The question is at which biaxial strain in the (0001) plane the band gap of Al2AsP (P3m1) reaches 1.763 eV, within 0.007 eV. This can be answered with calculations using r2SCAN in the unnamed code. The set of settings is fixed at -0.75, 0, +0.75 and +1.5 %, and runs outside that set are not possible.

At −0.75 % the result is 1.619 eV. At an end of the range, the first value was too low. There is nothing further out to try, so the search steps inward to +0.75 %, where the value is 1.740 eV. The change was in the right direction, only too small. Continuing to +1.5 % gives 1.766 eV. That falls within the tolerance around the target, which ends the search. Between the runs, an interpolation gives about +1.413 % as the setting for exactly 1.763 eV.